### Which of the crystals of space group P4/mmm that contain carbon has the wanted density of states near the Fermi level

The task is to find, among 9 crystals of space group P4/mmm that contain carbon, one with a density of states near the Fermi level of 0.47 states/eV per atom within 0.01 states/eV per atom. Each candidate is calculated in turn with optB88-vdW in CP2K.

For each candidate, earlier calculations provide the volume per atom:

| candidate | volume per atom (Å³) |
|---|---|
| HfWCN | 11.117 |
| Hf2TaNbC4 | 11.730 |
| TaNbC2 | 11.301 |
| HfTaC2 | 11.752 |
| Ti2TaNbC4 | 10.712 |
| Nb2CN | 11.206 |
| TaMoC2 | 10.888 |
| TaVC2 | 10.261 |
| TiTaC2 | 10.713 |

To choose the next candidate, use the trend seen earlier for crystals of space group P4/mmm that contain carbon: those with a larger volume per atom mostly have a lower density of states near the Fermi level.

Starting with Hf2TaNbC4, the result is 0.28 states/eV per atom. Below the target: a smaller volume per atom is needed, and TaMoC2, at 10.888 Å³, gives 0.47 states/eV per atom. Match found. The search is complete after two runs.